Search over biaxial strain in the (001) plane for a prescribed density in Al2In3As5 (Cm)

Calculations with PBEsol in VASP were used to find the biaxial strain in the (001) plane that brings the density of Al2In3As5 (Cm) to 5.03 g/cm³ within 0.01 g/cm³. Within this data set, the setting takes the values -1.5, -0.75, 0, +0.75 and +1.5 % only.

A first run was made at 0 %. It gives 4.95 g/cm³. It is known that stretching a crystal usually lowers its density. As the value so far is too low, the next run used -0.75 % and yielded 4.99 g/cm³. A straight line through the last two runs reaches the target at about -1.50 %. The nearest available setting is -1.5 %, which gives 5.04 g/cm³. The result agrees with the target of 5.03 g/cm³ within the tolerance, so no further runs were made.